Which of 8 crystals of space group P-6m2 has a mean nearest-neighbour distance of 2.22 Å, within 0.03 Å? We calculate the mean nearest-neighbour distance with MACE-MPA-0 in MACE, one candidate at a time. For every candidate, the mean atomic mass is known in advance and listed below.

| candidate | mean atomic mass (u) |
|---|---|
| Ca2SeS | 47.8 |
| MnZnAl9Mo | 38.3 |
| TaNb3N4 | 64.5 |
| Ba6TeCN2 | 99.2 |
| Pd4SiGe | 87.7 |
| HfGaAu | 148.4 |
| NiPtRu6 | 107.5 |
| Li6CS | 10.7 |

Earlier results show that, for crystals of space group P-6m2, the mean nearest-neighbour distance is mostly larger where the mean atomic mass is higher. This is the rule we use to pick candidates.

1. First up is NiPtRu6. Its mean nearest-neighbour distance is 2.66 Å.
2. Too high. The next candidate should have a lower mean atomic mass, so we pick MnZnAl9Mo, with 38.3 u, and get 2.63 Å.
3. The value lies above the target, so we turn to Li6CS, whose mean atomic mass of 10.7 u is lower. It comes out at 2.19 Å.

This is the crystal we were looking for.